The density of CaIn2 (P6_3/mmc) depends on the biaxial strain in the (10-10) plane. We look for the setting that gives 5.66 g/cm³, within 0.01 g/cm³. Each run uses PBEsol in VASP. We can run the calculation only at 0, +0.5, +1 and +1.5 %.

Run one uses 0 % and yields 5.70 g/cm³. Physics points the way here: stretching a crystal usually lowers its density. With the value too high, we pick +1 %. The result is 5.62 g/cm³.

The linear estimate from the last two runs is about +0.50 %. The nearest setting we can use is +0.5 %. The result is 5.66 g/cm³. This lies within the tolerance of the target, so the search ends.

The table lists every run above in the order it was made.

| strain (%) | density (g/cm³) |
|---|---|
| 0 | 5.70 |
| 1 | 5.62 |
| 0.5 | 5.66 |